This search covers 10 crystals that contain tin. The target effective electron mass is 0.35 mₑ, with a tolerance of 0.02 mₑ. One candidate at a time is calculated with PBE+U, using SIESTA. Before these calculations, the structures were relaxed with another method. That method was PBEsol.

The minimum direct gap of every candidate is known from earlier calculations. It is shown below.

```
candidate           minimum direct gap (eV)
ZrTiSn2O6 (P4/mmm)                      1.6
Mg4ZrSnO8 (F-43m)                       2.7
Sr2HfSnO6 (P4/m)                        3.9
TiSiSn2O8 (P3m1)                        2.9
HfGeSn2O8 (Pm)                          2.0
BaTi2SnO6 (Amm2)                        2.3
Ba2ZrSnO6 (P4/mmm)                      3.5
BaSn2PbO6 (I4mm)                        0.8
Ba3Al2SnO8 (Cm)                         2.1
BaSn2PbO6 (P4/mmm)                      1.7
```

Earlier results for crystals that contain tin show a pattern. Those with a larger minimum direct gap mostly have a larger effective electron mass. This guides our choice among them. The first candidate is BaTi2SnO6. Its effective electron mass comes out at 0.96 mₑ. The result is too high. The search moves to a smaller minimum direct gap. The next candidate is BaSn2PbO6 (I4mm), at 0.8 eV. It yields 0.20 mₑ. The value is too low. We therefore choose a crystal with a larger minimum direct gap. That crystal is BaSn2PbO6 (P4/mmm), with 1.7 eV. It gives 0.21 mₑ. This is below the target. A larger minimum direct gap should help. Ba3Al2SnO8 has a minimum direct gap of 2.1 eV, and its result is 0.46 mₑ. The last two results define a straight line. That line reaches the target at a minimum direct gap of about 1.9 eV. Of the candidates left, HfGeSn2O8 is nearest (2.0 eV). It yields 0.32 mₑ. The guiding rule and the results so far point to a minimum direct gap between 2.0 eV and 2.1 eV. Among the untried candidates, none falls in this interval. The search therefore ends here. Of all the results, HfGeSn2O8's value of 0.32 mₑ came closest.